## Search for a target band gap in a set of crystals that contain zirconium

Which of 11 crystals that contain zirconium has a band gap of 2.2 eV, within 0.1 eV? The band gap is calculated for one candidate at a time with vdW-DF-C09 in SIESTA 5.4.2.

Previous calculations give the following mean nearest-neighbour distances for the candidates.

| candidate | structure | mean nearest-neighbour distance (Å) |
|---|---|---|
| ZrSnSe4 | P2/m | 2.7092 |
| ZrCl3 | P-31m | 2.5297 |
| ZrNCl | R-3m | 2.3324 |
| ZrGeO4 | I-4m2 | 1.9561 |
| ZrHfO4 | P-4m2 | 2.0752 |
| ZrHf2Se6 | C2/m | 2.6696 |
| ZrTi2Pb3O9 | Pmm2 | 2.0487 |
| Sr2ZrTiO6 | P4mm | 2.0949 |
| ZrGaIn7Se7 | P3m1 | 2.6556 |
| Zr2Hf3N5 | R-3m | 2.2527 |
| Zr4WC5 | R-3m | 2.2880 |

For crystals that contain zirconium, previous results indicate that the band gap is mostly smaller where the mean nearest-neighbour distance is larger. The choice of candidates is guided accordingly.

1. The search starts with ZrNCl, and the result is 1.7 eV.
2. The last value being too low, Zr2Hf3N5 follows, with a smaller mean nearest-neighbour distance of 2.2527 Å. It returns 0.0 eV.
3. The value for Zr2Hf3N5 runs counter to the rule of thumb, moving away from the target. Mean nearest-neighbour distance is therefore not the sole guide, and further candidates are considered. Being too low, the last result points to a smaller mean nearest-neighbour distance. ZrGeO4, with 1.9561 Å, is calculated next and gives 2.6 eV.
4. On a linear estimate from the last two results, a mean nearest-neighbour distance of roughly 2.0017 Å is required. The nearest remaining candidate is ZrTi2Pb3O9, at 2.0487 Å, which yields 2.2 eV.

With this result inside the tolerance, the crystal is identified and the search stops.